# Finding the pressure that gives Ca2TaBiO6 (I4/m) a target density

For Ca2TaBiO6 (I4/m), the density should come to 7.03 g/cm³, within 0.02 g/cm³. Calculations with LDA in the unnamed code determine the pressure needed. Calculations are available only at the following settings: 0, 2, 4 and 8 GPa.

Starting at 0 GPa, the run gives 6.95 g/cm³. The value so far is too low. Since pressure raises the density, the next run moves to 4 GPa, which gives 7.13 g/cm³. From the last two runs, a linear estimate gives about 1.8 GPa. The closest available setting, 2 GPa, yields 7.04 g/cm³. The target is reached at 2 GPa, with 7.04 g/cm³, after three runs.